At which biaxial strain in the (001) plane does Ti2Ag (I4/mmm) have a basal-plane phonon-limited resistivity at 300 K of 24.9 μΩ cm? A deviation of up to 0.3 μΩ cm is accepted. The search uses PBEsol calculations run in the unnamed plane-wave code. Only the settings -1.5, 0, +1.5 and +3 % are available for runs.

Run 1: 0 %. Result: 28.5 μΩ cm.
The value is too high. A single run cannot show the direction. So a second run is made at +3 %, giving 23.5 μΩ cm.
A straight line through the last two runs reaches the target at about +2.2 %. The nearest available setting is +1.5 %. It gives 24.9 μΩ cm.
The condition is fulfilled. No further runs are needed.

The table that follows records each run of the procedure above in its order of execution.

```
strain (%)  basal-plane phonon-limited resistivity at 300 K (μΩ cm)
0                                                              28.5
3                                                              23.5
1.5                                                            24.9
```